We want to know at which biaxial strain in the (001) plane the band gap of K3Sb (Fm-3m) reaches 0.71 eV, within 0.01 eV. We answer this with PBE calculations in FLEUR. Before these calculations, all structures were relaxed with a different method, r2SCAN. Runs are available at 0, +1.2, +2.4 and +3.6 % and at no other settings.

The search opens with a run at 0 %, which gives 0.80 eV.

With the first run at a limit of the range and its value too high, the remaining choices all lie on one side. The run at +2.4 % yields 0.71 eV.

With this result inside the tolerance, we stop after two runs.